**Target formation energy in crystals that contain cobalt**

We calculate the formation energy of 13 crystals that contain cobalt one after the other with PBEsol in VASP, until a value lies within 0.0400 eV/atom of -0.2047 eV/atom.

Earlier calculations give the mean nearest-neighbour distance of each candidate, listed below.

```
candidate     structure  mean nearest-neighbour distance (Å)
Al2Co5             R-3m                                 2.41
Li2CoCuO4         I-4m2                                 1.93
Hf3Co4Ni2Si6       F222                                 2.34
Co5NiIr2           C2/m                                 2.52
CoNiSe3             R-3                                 2.33
ZnCoO2            P-6m2                                 1.94
CoNi5Cu2             Pm                                 2.43
Ta2CoNiSi2          R3m                                 2.41
HfCoPt2Si4           Pm                                 2.37
FeCoSn2          P6/mmm                                 2.58
Co6Ag5Ru3          P3m1                                 2.52
Fe2CoNiB2          Pma2                                 2.11
CoPt               Pmma                                 2.58
```

Among crystals that contain cobalt, a larger mean nearest-neighbour distance has mostly gone with a higher formation energy in earlier results, and the search uses this as a guide. We start with Co6Ag5Ru3: 0.2807 eV/atom. Too high. Next is CoNiSe3, whose mean nearest-neighbour distance is smaller at 2.33 Å. Result: -0.3224 eV/atom. A straight line through the last two results puts the target at a mean nearest-neighbour distance of about 2.37 Å. Of the remaining crystals, HfCoPt2Si4 comes nearest (2.37 Å) and gives -0.6285 eV/atom. The result for HfCoPt2Si4 departs from the expected trend, which shows that the mean nearest-neighbour distance is only a rough guide. The search proceeds. Since the value is below the target, the next candidate has a larger mean nearest-neighbour distance: CoNi5Cu2 at 2.43 Å, giving 0.0280 eV/atom. Since the value is above the target, the next candidate has a smaller mean nearest-neighbour distance: Al2Co5 at 2.41 Å, giving -0.2084 eV/atom. This value matches the target of -0.2047 eV/atom within the tolerance, so the search ends with this crystal.